## Finding a match in work function among films with (11-20) faces that contain oxygen

The question is which of 11 films with (11-20) faces that contain oxygen has a work function of 3.122 eV, within 0.100 eV. I calculated the work function with PBEsol in VASP 6.6.1, one candidate at a time. Here is the mean nearest-neighbour distance for each candidate, taken from earlier calculations:

| candidate | crystal structure | film | mean nearest-neighbour distance (Å) |
|---|---|---|---|
| MnAsO3(11-20) | R3m | 10.9 Å | 1.8526 |
| CoPtO2(11-20) | R-3m | 7.0 Å | 1.8856 |
| Ga2InCuO4(11-20) | P-6m2 | 7.5 Å | 1.9232 |
| CoAgO2(11-20) | R-3m | 4.3 Å | 1.8794 |
| ZnCuO2(11-20) | P3m1 | 4.8 Å | 1.8628 |
| SrZrO2(11-20) | R3m | 3.6 Å | 2.1404 |
| Ti2NO(11-20) | R-3m | 6.0 Å | 2.0135 |
| Ag2O(11-20) | CdI2 type | 7.7 Å | 2.2467 |
| MgFeO2(11-20) | R-3m | 8.9 Å | 2.0253 |
| LiMoO2(11-20) | R-3m | 8.3 Å | 2.0058 |
| Pr2SeO2(11-20) | P-3m1 | 3.9 Å | 2.3126 |

For films with (11-20) faces that contain oxygen, earlier results suggest that those with a larger mean nearest-neighbour distance mostly have a smaller work function. That helps narrow down which candidate to try.

The first calculation is for Ga2InCuO4(11-20). It gives 4.469 eV.

Since the result is above the target, I picked a crystal with a larger mean nearest-neighbour distance, SrZrO2(11-20) with 2.1404 Å, and got 2.458 eV.

From the last two results, a linear estimate gives a mean nearest-neighbour distance of about 2.0687 Å. Of the remaining crystals, MgFeO2(11-20) is nearest with 2.0253 Å. Its result is 3.184 eV.

This one meets the target of 3.122 eV, so the search ends here after three runs.